We searched 11 crystals that contain mercury for a shear modulus of 12 GPa within 1 GPa, calculating one candidate at a time with PBE+D3(BJ) in VASP 6.6.1. The mean nearest-neighbour distance of each candidate is known from earlier calculations and listed below.

```
candidate,structure,mean nearest-neighbour distance (Å)
ZnHgI4,P-4m2,2.7370
Hg3SeS2,C2,2.4382
HgSe,zinc blende,2.6778
ZnHgS2,P3m1,2.3866
HgSe,P3_221,2.5636
CdHgI4,P-4m2,2.8264
MgHgS2,P3m1,2.4733
HgICl,P-4m2,2.6906
CdHgI4,C2/m,3.0084
MgHgI4,P-4m2,2.7886
HgIBr,P-4m2,2.7538
```

For crystals that contain mercury, earlier results mostly pair a larger mean nearest-neighbour distance with a lower shear modulus, and this guides the search. The first candidate is Hg3SeS2, with a shear modulus of 14 GPa. Too high. Next is MgHgS2, with the larger mean nearest-neighbour distance of 2.4733 Å, giving 15 GPa. The result for MgHgS2 moved away from the target, against the rule of thumb, so the mean nearest-neighbour distance is not all that counts. The search continues. Since the value is too high, we pick HgSe (P3_221) with its larger mean nearest-neighbour distance (2.5636 Å) and obtain 15 GPa. Above the target, hence HgSe (zinc blende) next, whose mean nearest-neighbour distance of 2.6778 Å is larger. Result: 13 GPa. The result is within tolerance, so this is the crystal sought, and the search ends after four runs.